The aim of this part of the work was to locate the biaxial strain in the (001) plane for which the density of Sr2HfSnO6 (I4/m) equals 7.17 g/cm³ within a tolerance of 0.01 g/cm³. The calculations were carried out with PBEsol in VASP 6.6.1. Since runs are possible only at -1.5, -1, -0.5 and 0 %, the answer is restricted to these values.

The search started from 0 %, which gives a value of 7.07 g/cm³.
It is known that stretching a crystal usually lowers its density. As the current result was too low, this pointed to −1 % as the next setting, and the run there gave 7.17 g/cm³.
At −1 %, the value of 7.17 g/cm³ meets the target of 7.17 g/cm³, after two runs in total.